Which of these 10 crystals that contain zinc has a Debye temperature of 262 K, within 10 K? We calculate the Debye temperature for one candidate at a time, using PBE in VASP.

Earlier calculations give us the mean nearest-neighbour distance of every candidate, listed here:

```
candidate       structure  mean nearest-neighbour distance (Å)
Zn4Te2SeS            P3m1                               2.4900
MgZnCdO3             Imm2                               2.0403
Sr4MgZnB4O12         C2/m                               1.6751
Zn2Cd2TeSe3          Pmm2                               2.5702
MgZnSiSnO6             R3                               1.8941
Li4Zn3CdP4          P-43m                               2.5040
ZnCd3Se4            P-43m                               2.5737
Zn2SeS               P3m1                               2.3916
ZnSe          zinc blende                               2.4853
MgZn4O5              R-3m                               2.1543
```

Here is a helpful pattern from earlier results: among crystals that contain zinc, the Debye temperature mostly falls as the mean nearest-neighbour distance rises. So we let the mean nearest-neighbour distance guide our choice.

1. We start with Zn4Te2SeS. Its Debye temperature comes out as 244 K.
2. Since the result is too low, the next candidate should have a smaller mean nearest-neighbour distance. We take ZnSe (2.4853 Å) and get 267 K.

This is the one we were after, with the target of 262 K met, and the search ends after two runs.